### How the share of In replaced by Al must be set to reach the wanted density in InP (zinc blende)

Task: determine the share of In replaced by Al for which the density of InP (zinc blende) equals 2.36 g/cm³ to within 0.10 g/cm³, using PBEsol calculations in GPAW. The available settings are 0, 25, 50, 75 and 100 %. Runs cannot be performed anywhere else.

We start at 0 % and obtain 4.79 g/cm³. The first run, at the outermost setting, gave a value that is too high. With that, the search can only move in one direction. Next comes 25 %, with a result of 4.29 g/cm³. Continuing in the same direction, at 50 % the result is 3.72 g/cm³. Right direction, but not far enough. The next run, at 100 %, gives 2.34 g/cm³. The result agrees with the target of 2.36 g/cm³ within the tolerance, so no further runs are needed. Exactly 2.36 g/cm³ corresponds, by interpolation, to about 99.3 %.